The aim is to find the biaxial strain in the (11-20) plane at which the volume per atom of FePO4 (P3_121) comes to 14.08 Å³, within 0.02 Å³, using PBEsol calculations in VASP. Calculations can be carried out only at the following settings: -1.5, -1, -0.5 and 0 %.

At 0 %, the first run gives 14.19 Å³. So far the result is too high, and stretching a crystal usually gives it more volume. This points to -1 % as the next setting, which yields 13.98 Å³. The last two runs, joined by a straight line, put the target near -0.52 %. -0.5 % is the closest available setting and gives 14.08 Å³. This is within the tolerance of the target, and the search ends.

Listed in the following table are all runs, in the order they were made.

```
strain (%),volume per atom (Å³)
0,14.19
-1,13.98
-0.5,14.08
```